At which shear strain between [001] and [110] does the mean nearest-neighbour distance of Si (diamond) reach 2.345 Å, within 0.001 Å? We answer this with Stillinger-Weber calculations in LAMMPS 22 Jul 2025. Only the settings 0, +1.5, +3 and +4.5 % are available for runs.

A first run at 0 % yields 2.352 Å. +1.5 % is tried next and gives 2.346 Å. It was the only direction left, because the first run used an extreme setting and its value was too high. With this result inside the tolerance, the search is complete.